### CdS (zinc blende): solving for the thickness of a film with (110) faces at a wanted minimum direct gap

For CdS (zinc blende), I searched for the thickness of a film with (110) faces that gives a minimum direct gap of 1.85 eV within 0.01 eV, using PW91 in PySCF. All calculations use structures relaxed previously with PBEsol. The setting can only take the values 6.2, 8.2, 10.3 and 12.4 Å.

A first run at 8.2 Å yields 1.77 eV. Below the target, and one run cannot tell which way to move. At 10.3 Å: 1.65 eV. Reversing direction to 6.2 Å gives 1.85 eV. The target was 1.85 eV, and this result is within the tolerance, which ends the search.